Finding the strain along [100] under uniaxial stress at which TiMoN (I4_1md) reaches a chosen volume per atom

For TiMoN (I4_1md), the question is what strain along [100] under uniaxial stress gives a volume per atom of 12.008 Å³, within 0.009 Å³. Runs at different settings were calculated in UPET 0.3.1 with PET-MAD-S 1.6. Calculations can only be carried out at the following settings: -2.4, -1.2, 0, +1.2 and +2.4 %.

A first run is made at −2.4 %, and it gives 11.967 Å³.

At this stage the value is too low. Since stretching a crystal usually gives it more volume, the search moved to −1.2 %, and the calculation there gave 12.010 Å³.

Since this lies within the tolerance, no further runs are needed.